Calculations with PBEsol in Quantum ESPRESSO were used to determine at which biaxial strain in the (100) plane the in-plane stress of La2AlFeO6 (C2/m) came to -3.1 GPa, within 0.7 GPa. Only the settings -2, -1, +1 and +2 % were available for the runs.

Starting at +2 %, the first result was 6.3 GPa.

At this stage the result was too high. It is known that more stretching needs more tensile stress, so the search moved to -1 %. There the value was -3.5 GPa.

Since this fell within the tolerance, the search stopped after two runs.

Between the runs, an interpolation gave about -0.88 % as the setting for exactly -3.1 GPa.